## Which biaxial strain in the (0001) plane brings the in-plane stress of Ti4CrN3 (P6_3/mmc) to a set value

At which biaxial strain in the (0001) plane does Ti4CrN3 (P6_3/mmc) have an in-plane stress of 2.49 GPa, within 0.50 GPa? To find out, we run PBEsol calculations in Quantum ESPRESSO 7.5 at several settings. Here the available settings are -1, -0.5, +0.5 and +1 %, and results exist for no others.

The first run, at +1 %, gives 4.63 GPa. The result up to now is too high. It is known that more stretching needs more tensile stress, so the setting should be changed in that sense, and we therefore try −0.5 %, obtaining −2.38 GPa. The linear estimate from the last two runs is about +0.54 %, so the next run is at the nearest available setting, +0.5 %. It gives 2.33 GPa. With this result inside the tolerance, the search is finished.